One of 11 crystals of three elements is wanted with a Young's modulus of 87 GPa, within 7 GPa. Candidates are calculated one at a time with PET-OMat-S, using UPET. Earlier calculations already provide the volume per atom of each candidate, listed in the table below.

```
candidate,volume per atom (Å³)
Al5NiCu4 (C2/m),13.7
Fe5Co3Ni2 (P4/mmm),11.4
CuAuI2 (R3m),31.2
Co2NiMo2 (I4/mmm),12.8
NbBiO4 (Cmmm),14.7
MgZnO2 (P-4m2),12.3
Al5Co2Ir3 (C2/m),13.0
Al9Ni2Pt (P4/mmm),14.3
MoSe2O9 (P-3m1),12.6
TiTaCo6 (P4/mmm),11.7
RbAl6Au4 (P-6m2),19.2
```

The choice is guided by a trend seen in earlier results for crystals of three elements: those with a larger volume per atom mostly have a lower Young's modulus.

First in line is Co2NiMo2, with a calculated Young's modulus of 166 GPa. Being too high, the result points towards a larger volume per atom, so RbAl6Au4 is tried next. Its volume per atom is 19.2 Å³, and it yields 88 GPa. That falls inside the tolerance, so this is the crystal the search set out to find.